Searching crystals that contain arsenic for a target band gap

To find which of 10 crystals that contain arsenic reaches a band gap of 2.1 eV within 0.1 eV, the candidates are calculated one after another with GPAW at the MS2 level. The structures had been optimised beforehand with PBEsol, a different method from that of the present calculations.

The mean atomic mass of every candidate is already known and is listed in the following table.

```
candidate   structure  mean atomic mass (u)
Al3SbAsP         P3m1                 51.43
Al3GaSbAs3       Pmm2                 62.15
GaAs             Pa-3                 72.32
Ga3AsP2         I-4m2                 57.67
In2BAs3          P3m1                 77.54
BaPd2As2       I4/mmm                100.00
Al4Sb3As        P-43m                 68.52
Li2Mg2AsP       P-4m2                 28.06
AlAs         wurtzite                 50.95
Al3AsP2         I-4m2                 36.30
```

Among crystals that contain arsenic, earlier results indicate that a higher mean atomic mass mostly goes together with a smaller band gap, which served as a guide in selecting the next candidate.

The first candidate is Al4Sb3As, whose band gap comes out as 1.2 eV. The value lies below the target, which points to a candidate whose mean atomic mass is lower. For AlAs, with 50.95 u, the result is 2.1 eV. As this result meets the target within the tolerance, this crystal is the one being looked for, and the search was complete after two runs.